Our goal was a volume per atom of 11.40 Å³, within 0.03 Å³, for ZrHfNbN3 (I4mm). The question was which biaxial strain in the (001) plane gave this, and we found out by calculation with PBEsol in VASP. We restricted ourselves to 0, +1, +2 and +3 %, because no calculations could be carried out at any other setting.

We started at 0 % and got 11.23 Å³. We were too low at this stage. Since stretching a crystal usually gives it more volume, we moved to +1 %, on the side that should correct this. That run gave 11.41 Å³. Since this was close enough to the target of 11.40 Å³, no further runs were needed. By interpolating between the runs, we found that the value would be exactly 11.40 Å³ at about +0.94 %.